The aim is to find, by calculation with r2SCAN in VASP, the strain along [11-20] under uniaxial stress for which the volume per atom of Sc4ZnAs4S (R3m) equals 26.63 Å³ within 0.01 Å³. Calculations are available at -1.5, -1, -0.5 and 0 % and at no other settings.

Starting at 0 % gives a value of 26.74 Å³. The value so far is too high. Since stretching a crystal usually gives it more volume, the next setting is -1 %, which gives 26.67 Å³. The linear estimate from the last two runs is about -1.57 %, and the nearest available setting, -1.5 %, yields 26.63 Å³. Here the result agrees with the target of 26.63 Å³ to within the tolerance, and the search closes after three runs.

In the table below, the runs are listed once more, in the order in which they were performed.

```json
[
  {"strain (%)": 0, "volume per atom (Å³)": 26.74},
  {"strain (%)": -1, "volume per atom (Å³)": 26.67},
  {"strain (%)": -1.5, "volume per atom (Å³)": 26.63}
]
```